**Selection from crystals with the rutile structure that contain cadmium by density**

Which of 8 crystals with the rutile structure that contain cadmium has a density of 5.816 g/cm³, within 0.100 g/cm³? The density is calculated for one candidate at a time with PBE in VASP 6.6.1.

The table below lists the mean atomic mass already known for each candidate.

```
candidate	mean atomic mass (u)
CdSi2	56.19
Be2Cd	43.48
KCd2	87.97
CdF2	50.14
Na2Cd	52.80
InCd2	113.21
Cd2Au	140.60
ScCd2	89.93
```

In earlier results for crystals with the rutile structure that contain cadmium, the density is mostly higher when the mean atomic mass is higher. This is used to choose the next candidate. The search starts with CdSi2, which gives 3.824 g/cm³. The result falls short of the target. Next is a crystal with a higher mean atomic mass, ScCd2 (89.93 u), which gives 4.522 g/cm³. Since the value is below the target, a candidate with a higher mean atomic mass follows: InCd2, at 113.21 u. Result: 5.833 g/cm³. The target value 5.816 g/cm³ is met by this crystal, and the search stops.